An electron affinity of 2.427 eV, within 0.040 eV, was sought for Sc4AlN5 (I4/m) by varying the thickness of a film with (100) faces. All runs were performed with PBEsol in VASP. The settings available for the runs are limited to 3.5, 6.9, 10.4 and 13.9 Å.

The search was begun at 10.4 Å, where 3.234 eV was obtained. The result exceeds the target. Since one run cannot indicate the direction, a further run was made at 13.9 Å, which yielded 3.305 eV. Reversing the direction, a run was made at 6.9 Å, which yielded 2.661 eV. The change was in the correct direction but insufficient. A run at 3.5 Å, further along, gave 2.436 eV. The target of 2.427 eV was thus met within the tolerance, and no further runs were made.